A target shear modulus among crystals of space group I4/mmm that contain sulfur

We seek, among 12 crystals of space group I4/mmm that contain sulfur, a crystal whose shear modulus is 33 GPa, to within 1 GPa. Candidates are calculated one after another with PET-MAD-S 1.6 in UPET. Previous calculations supply the mean nearest-neighbour distance for all candidates. They are listed below.

```
candidate   mean nearest-neighbour distance (Å)
Mg4PbS5                                    2.57
Sr3Sc2S6                                   2.58
Sn5Te4S                                    3.06
Sn3Te2S                                    3.00
Pb8Te4Se3S                                 3.12
Pb5Te4S                                    3.14
Pb3Te2S                                    3.08
Mg5Te4S                                    2.77
Zn3Te2S                                    2.57
Cd4PbS5                                    2.69
Hg5Te4S                                    2.87
Ta2S5                                      2.32
```

Among crystals of space group I4/mmm that contain sulfur, a larger mean nearest-neighbour distance has in earlier results mostly gone together with a lower shear modulus. The search draws on this tendency. The first candidate is Pb8Te4Se3S. Its shear modulus comes out as 19 GPa. This is too low, so a crystal with a smaller mean nearest-neighbour distance comes next. It is Mg4PbS5, with a mean nearest-neighbour distance of 2.57 Å, and it gives 44 GPa. A straight line through the last two results puts the target at a mean nearest-neighbour distance of about 2.81 Å. Among the remaining candidates, Mg5Te4S comes nearest with 2.77 Å, and it gives 30 GPa. A linear estimate gives a mean nearest-neighbour distance of about 2.73 Å for the target. Of the candidates left, Cd4PbS5 lies closest, at 2.69 Å. It gives 33 GPa. The tolerance is satisfied. The search ends with this crystal.